### Searching over biaxial strain in the (100) plane for a target mean nearest-neighbour distance in LuScTa2O8 (P2)

For LuScTa2O8 (P2) I wanted the biaxial strain in the (100) plane at which the mean nearest-neighbour distance reaches 1.968 Å, within 0.001 Å. I searched for it with r2SCAN calculations in VASP 6.6.1. The available settings are -0.75, 0, +0.75 and +1.5 %. No runs are possible between or beyond these values.

My first run was at 0 %. It gave 1.966 Å. The current value is too low. Stretching a crystal usually moves its atoms apart, so I chose +1.5 % as the next setting. It gave 1.971 Å. A straight line through the last two runs reaches the target at about +0.60 %. The nearest setting available is +0.75 %, and it gave 1.968 Å. Since this lies within the tolerance, no further runs were needed. The search took three runs in total.